The task is to find the strain along [010] under uniaxial stress at which ScTaO4 (Cmmm) has a transverse strain of -0.107 %, to within 0.020 %. The calculations use rSCAN in VASP 6.6.1. The data set covers the settings -2, -1, +1 and +2 % and no others.

The first run, at -1 %, gives 0.128 %. The value so far is too high. Since a crystal that is stretched in one direction usually shrinks across it, the next setting to try is +2 %, which gives -0.223 %.

Drawing a straight line through the last two points gives about +1.0 % for the target. The nearest setting we can use is +1 %. It gives -0.117 %. This is close enough to -0.107 % to stop, after three runs in total.